## Which of the crystals that contain sodium has the wanted transverse speed of sound

Among 13 crystals that contain sodium, we look for a transverse speed of sound of 4.1 km/s within 0.1 km/s. Candidates are run one after another, with PBE in SIESTA 5.4.2.

Each candidate's mean atomic mass is given here:

```
candidate   structure  mean atomic mass (u)
NaSnP          P6_3mc                  57.6
NaPF6           Fm-3m                  21.0
Cs2NaGaF6       Fm-3m                  47.3
NaLiSiH6        F-43m                   7.1
NaHF2            R-3m                  15.5
Na3LiH4         Pm-3m                  10.0
KNaH2          P4/mmm                  16.0
Na2TaNbO6      P4/mmm                  41.6
NaLiTa2O4       P-3m1                  57.0
NaSbF6          Fm-3m                  32.3
Na4H3F          Pm-3m                  14.2
NaLiMgC2O6         R3                  15.8
Na2LiAlF6       Fm-3m                  19.4
```

Earlier results show a trend for crystals that contain sodium. A higher mean atomic mass usually comes with a lower transverse speed of sound. We choose candidates with this in mind.

The first candidate is NaSnP. Its transverse speed of sound comes out as 2.2 km/s.

That falls short. A lower mean atomic mass should help, so we take Na2LiAlF6 with 19.4 u. It yields 3.5 km/s.

This is too low, so we pick a crystal with a lower mean atomic mass: NaLiSiH6, at 7.1 u. It gives 4.1 km/s.

That matches 4.1 km/s. The search ends after three runs.